I look among 8 crystals of space group Pm that contain germanium for one with a shear modulus of 55.9 GPa, to within 2.0 GPa. Each candidate is calculated in turn with PBE in VASP.

I collect the formation energy of each candidate from earlier calculations in the table below.

```
candidate   formation energy (eV/atom)
SiGe                             0.018
Si5Ge3                           0.020
Si5GeSn2                         0.099
Si5Ge2Sn                         0.072
Si2GeSnO8                       -2.019
Si3Ge2SnN8                      -0.415
SiGeSn2O8                       -1.780
Si4GeSnC2                        0.322
```

In earlier results for crystals of space group Pm that contain germanium, formation energies and shear moduli mostly move in opposite directions, a higher formation energy with a lower shear modulus. That guides which candidate I try.

Run 1 is Si2GeSnO8, giving 134.6 GPa.

Too high. I switch to a higher formation energy, choosing Si5GeSn2 at 0.099 eV/atom: 46.3 GPa.

Taking the last two results as a straight line, the target lies at a formation energy near -0.131 eV/atom, so I calculate SiGe (0.018 eV/atom) next: 55.1 GPa.

It matches 55.9 GPa within the tolerance, so this is the crystal I wanted.